The aim is to find which of 11 silicon-doped crystals has a maximum gap near the Fermi level of 2.50 eV to within 0.10 eV. Candidates are taken one at a time and calculated with PBE in VASP.

We start from results that are already available. Earlier calculations give the following values of distance to the site's neighbours for the candidates.

| candidate | crystal structure | defect | mean distance to neighbours (Å) |
|---|---|---|---|
| Li4Zn4As3P | P-43m | Si-doped, cell of 24 atoms | 2.5165 |
| ScNiSb | half-Heusler | Si-doped, cell of 24 atoms | 2.5584 |
| Ga4As3P | Amm2 | Si-doped, cell of 32 atoms | 2.4119 |
| Al6SbAs4P | P3m1 | Si-doped, cell of 48 atoms | 2.4395 |
| AlBO3 | R-3c | Si-doped, cell of 40 atoms | 1.6540 |
| ZnGeO3 | R-3 | Si-doped, cell of 40 atoms | 1.8247 |
| C | diamond | Si-doped, cell of 54 atoms | 1.7317 |
| ZrTiO4 | I-4m2 | Si-doped, cell of 30 atoms | 1.8399 |
| ScAlN2 | C2/m | Si-doped, cell of 24 atoms | 2.0689 |
| CrAl3O6 | R3 | Si-doped, cell of 40 atoms | 1.8369 |
| Na3BN2 | P2_1/c | Si-doped, cell of 24 atoms | 1.6503 |

In silicon-doped crystals, as earlier results show, the maximum gap near the Fermi level mostly decreases as the distance to the site's neighbours becomes larger. This served as our guide in the search. The first candidate is Si-doped Li4Zn4As3P, and its maximum gap near the Fermi level comes out as 0.65 eV. To bring the value up, we take Si-doped ScAlN2, which has a smaller distance to the site's neighbours (2.0689 Å). This gives 1.15 eV. Too low, so we move to a smaller distance to the site's neighbours. The candidate Si-doped AlBO3 has 1.6540 Å and gives 4.03 eV. A linear estimate from the last two results gives a distance to the site's neighbours of about 1.8744 Å. The closest remaining candidate is Si-doped ZrTiO4, at 1.8399 Å. It gives 2.51 eV. This is within the tolerance of the target value, so this crystal is the one we wanted and no further candidates need to be checked.